Here the target is a density of 9.012 g/cm³ for NiCu3 (R-3m), within 0.010 g/cm³, and the quantity we vary is the biaxial strain in the (0001) plane. Calculations are done with MEAM in LAMMPS 22 Jul 2025. Keep in mind that calculations are available only at -1, -0.5, 0, +0.5 and +1 %, so the answer has to be one of these settings.

We start at 0 % and obtain 8.948 g/cm³. So far the result is too low. Recall that stretching a crystal usually lowers its density. Following that, we try −0.5 % next and obtain 9.013 g/cm³.

That is close enough to the target of 9.012 g/cm³, and the search ends after two runs. For the record, interpolation between the runs places exactly 9.012 g/cm³ near −0.492 %.